# Target lattice parameter c for WSe2 (P6_3/mmc): search over pressure

The aim is to find the pressure at which the lattice parameter c of WSe2 (P6_3/mmc) reaches 12.4191 Å, within 0.0300 Å. This is determined by calculations with LDA in SIESTA. Runs can be performed at 0, 2, 4 and 6 GPa, and at no other setting.

The search starts at 2 GPa, with a result of 12.4799 Å. It is known that pressure usually shortens the lattice parameters. As the value was too high, the search moved to 6 GPa, and the result was 12.2220 Å. The target lies between the results at 2 GPa and 6 GPa, so the next run is at 4 GPa, between the two. It gives 12.3331 Å. The search ends without a match. The settings 2 GPa and 4 GPa are adjacent, and their results bracket the target of 12.4191 Å, yet both fall outside the tolerance. The closest result, 12.4799 Å, belongs to 2 GPa. A straight line between the two results meets the target at approximately 2.8 GPa.